Target density of CaS (rock salt) by varying the share of S replaced by O

Using VASP and PBE, we sought the share of S replaced by O at which the density of CaS (rock salt) comes to 2.784 g/cm³, with a tolerance of 0.040 g/cm³. We can run at 0, 25, 50, 75 and 100 % and at no other setting.

The run at 25 % comes first and gives 2.650 g/cm³. That is too low, and one run does not show which way to go, so a second run follows at 50 %. It gives 2.774 g/cm³. The target, 2.784 g/cm³, is met within tolerance, and the search ends.